This entry seeks, among 11 crystals that contain indium, one with a density of 5.5 g/cm³, within 0.2 g/cm³. The density is calculated for one candidate at a time with PBEsol in GPAW. For every candidate the mean atomic mass is already available:

```
candidate   structure  mean atomic mass (u)
AlInSe3           R32                  75.7
AlInAs2          P3m1                  72.9
InPd          WC type                 110.6
Sc2Al3InN6       P31m                  30.8
Ti3InC          Pm-3m                  54.1
Cs2InAgI6       Fm-3m                 125.0
InGeSbTe4       I-4m2                 117.1
AlIn           P4/mmm                  70.9
AlInO3            R3m                  38.0
In2Au9Sn        P-3m1                 176.8
InBi           P4/mmm                 161.9
```

Earlier results for crystals that contain indium show that those with a higher mean atomic mass mostly have a higher density. This guides the choice among the candidates.

InGeSbTe4 comes first. Its density is 6.5 g/cm³. Since the result exceeds the target, AlInSe3 follows, its mean atomic mass being lower at 75.7 u. The result is 5.5 g/cm³. This crystal matches the target of 5.5 g/cm³ and is the one that was looked for. The search ends after two runs.